A search was made for the pressure at which the density of AlB3N4 (Imm2) equals 2.53 g/cm³ to within 0.01 g/cm³, using PBE+D3(BJ) as implemented in VASP. Only the settings 0, 1.5, 3 and 4.5 GPa can be examined, as the runs are restricted to these values.

The search begins at 0 GPa, where the value is 2.43 g/cm³.

It is known that pressure raises the density. As the result so far was too low, the search continued with 1.5 GPa, yielding 2.53 g/cm³. This lies within the tolerance, and the search ended there.